Given 13 crystals of four elements, we look for one whose band gap equals 6.96 eV within 0.20 eV, calculating candidates one by one with HSE06 in VASP 6.6.1. The mean nearest-neighbour distance of each candidate is known from earlier calculations and is listed below.

```
candidate            mean nearest-neighbour distance (Å)
Ga2Cu2TeS3 (C2)                                     2.35
YAl2InN4 (P2/m)                                     2.14
ZnIn2Se3S (Cm)                                      2.45
TiTaMoC3 (P3m1)                                     2.17
ScCdPS (R3m)                                        2.50
InCdSbSe (R3m)                                      2.71
ZnAgSbO4 (I-4)                                      1.97
LaYGa2O6 (R32)                                      2.04
In2CdSiAs4 (I-42m)                                  2.47
Y2CuAgO4 (P-3m1)                                    2.03
Nb4Co4SiGe3 (P-43m)                                 2.42
AlBPN (P3m1)                                        1.76
Hf2SiGeO8 (P2/c)                                    1.75
```

Earlier results for crystals of four elements show that those with a larger mean nearest-neighbour distance mostly have a smaller band gap. This guides the choice of the next candidate.

Start with Ga2Cu2TeS3. The result is 1.84 eV.

This is too low, so a crystal with a smaller mean nearest-neighbour distance is tried next: Hf2SiGeO8, whose mean nearest-neighbour distance is 1.75 Å. It gives 6.93 eV.

The result meets the target of 6.96 eV, so this is the crystal that was looked for.